The aim here is to find the biaxial strain in the (001) plane at which the minimum direct gap of WMoO6 (Imma) equals 0.567 eV to within 0.005 eV. The calculations use LAK as implemented in VASP. All calculations start from structures relaxed beforehand with r2SCAN. Calculations are available only at -1.5, 0, +1.5 and +3 %.

At 0 %, the starting point, the value is 0.601 eV.

Since the result is too high and its dependence on the setting is not yet known, a second run follows at +1.5 %. It yields 0.568 eV. The result is close enough to 0.567 eV to lie within the tolerance, so the search stops here.